# Which biaxial strain in the (110) plane gives the wanted volume per atom for Ta6SiGe (Pm-3)

The task is to find the biaxial strain in the (110) plane at which the volume per atom of Ta6SiGe (Pm-3) reaches 16.65 Å³, within 0.02 Å³. Calculations with PBEsol in Quantum ESPRESSO answer it. Only -1, -0.5, 0, +0.5 and +1 % can be used. Other settings are not available for runs.

The opening run uses +0.5 %. It yields 16.58 Å³. So far the result is too low. Since stretching a crystal usually gives it more volume, the search moves to +1 %. That run gives 16.65 Å³. This lies within the tolerance. The search took two runs.